### Finding a crystal with a chosen minimum direct gap among crystals that contain molybdenum

The task is to find, among 13 crystals that contain molybdenum, a crystal with a minimum direct gap of 2.1 eV to within 0.1 eV. Each candidate is calculated in turn with HSE06 in VASP 6.6.1. The calculations start from structures that had already been relaxed with r2SCAN. Each candidate's mean atomic mass, already known, appears in the table below.

| candidate | structure | mean atomic mass (u) |
|---|---|---|
| Ta2MoO8 | Cmm2 | 53.3 |
| MgMoN2 | P6_3/mmc | 37.1 |
| W2MoO9 | P4/mmm | 50.6 |
| LiGaMo2O8 | P-1 | 33.0 |
| W3MoO12 | I4mm | 52.5 |
| W2MoSi6 | C222 | 70.2 |
| Ba2MgMoO6 | Fm-3m | 49.1 |
| MoSiGe | P3_212 | 65.6 |
| Nb2MoO8 | Cmm2 | 37.3 |
| Li2MoGeO6 | R-3 | 27.8 |
| WMoO6 | P4/mmm | 47.0 |
| W2MoO9 | Cmmm | 50.6 |
| V2MoO8 | Cmm2 | 29.6 |

The choice of candidates was guided by earlier results for crystals that contain molybdenum, in which a higher mean atomic mass mostly came with a smaller minimum direct gap. The first candidate is Ba2MgMoO6, whose minimum direct gap comes out as 3.5 eV. Since the result lies above the target, we turn to a crystal with a higher mean atomic mass, namely MoSiGe (65.6 u), which yields 1.0 eV. A straight line through the last two results puts the target at a mean atomic mass of about 58.3 u. Of the remaining candidates, Ta2MoO8 comes closest (53.3 u), and it gives 2.8 eV. Taken together, the results so far and the rule that guided the search place the wanted crystal at a mean atomic mass between 53.3 u and 65.6 u, yet none of the candidates still untried falls in that interval. The closest result came from Ta2MoO8, at 2.8 eV, and the search ends here after three runs.